Films that contain germanium: selection by ionisation energy

The aim is to find, among 12 films that contain germanium, one with an ionisation energy of 9.517 eV within 0.200 eV. Candidates are calculated one at a time with HSE06@PBE in GPAW 26.7.0. The crystal structures had been relaxed beforehand with a different method, PBEsol.

The band gap of every candidate is known from previous calculations and is tabulated as follows.

```
candidate       crystal structure                              film  band gap (eV)
Hf3Ge2O10(001)                  –            8 Å, Ge at the surface          4.328
GeO2(0001)                 P3_121                             9.5 Å          5.409
GeC(10-10)               wurtzite                   8.4 Å, H-capped          3.643
SiGe3(10-10)               P6_3mc                  13.7 Å, H-capped          1.249
ZrGeO4(100)                  C2/m                             5.6 Å          5.320
Si2Ge2F(010)                    –  13 Å, H-capped, F at the surface          0.907
GeS2(110)                   I-42d                            13.8 Å          3.108
GeSnTe2(010)                   Cm                             4.3 Å          1.001
Zn2GeO4(110)                I-42d                             5.0 Å          4.128
SiGe(001)                    C2/c                  13.9 Å, H-capped          1.564
Si5Ge(010)                   Imm2                  11.6 Å, H-capped          1.554
ZnGeO3(11-20)                 R-3                             5.0 Å          3.758
```

Previous calculations on films that contain germanium show a tendency for the ionisation energy to be higher when the band gap is larger, and this informs the selection.

For the first candidate, Si2Ge2F(010), the ionisation energy is found to be 7.004 eV. The result falls short of the target, so the search turns to a larger band gap. With GeS2(110), whose band gap is 3.108 eV, the value is 7.407 eV. As the value is below the target, ZrGeO4(100) is tried next, having a larger band gap (5.320 eV). It yields 7.877 eV. Since the result is too low, GeO2(0001) is chosen next for its larger band gap of 5.409 eV. The result is 9.606 eV. This matches the target of 9.517 eV within the tolerance, so the search is complete.